Task: find the strain along [010] under uniaxial stress that gives WMo2Si6 (C222) a volume per atom of 12.886 Å³, within 0.010 Å³. The answer comes from PET-OMAD-S+D3(BJ) calculations done in UPET. The available settings are -1.6, -0.8, 0, +0.8 and +1.6 %, and no others can be run.

The first run, at 0 %, gives 12.830 Å³. So far the result is too low. It is known that stretching a crystal usually gives it more volume. This points to +0.8 % as the next setting, which gives 12.892 Å³.

That meets the target within the tolerance, so the search finishes with two runs. Between the runs, the value would be exactly 12.886 Å³ at about +0.723 %, by interpolation.